**Finding the biaxial strain in the (001) plane that gives Al2Ru (I4/mmm) a chosen minimum optical phonon frequency**

At which biaxial strain in the (001) plane does the minimum optical phonon frequency of Al2Ru (I4/mmm) reach 228.9 cm⁻¹, within 0.6 cm⁻¹? Calculations with MACE-MPA-0 in MACE answer this. Calculations are available only at -1, -0.5, 0, +0.5 and +1 %.

At -0.5 %, the first result is 231.5 cm⁻¹. The result is too high. A second run at 0 % shows the direction. It gives 228.5 cm⁻¹. This is within the tolerance, and the search ended. Interpolating between the runs, exactly 228.9 cm⁻¹ corresponds to about -0.067 %.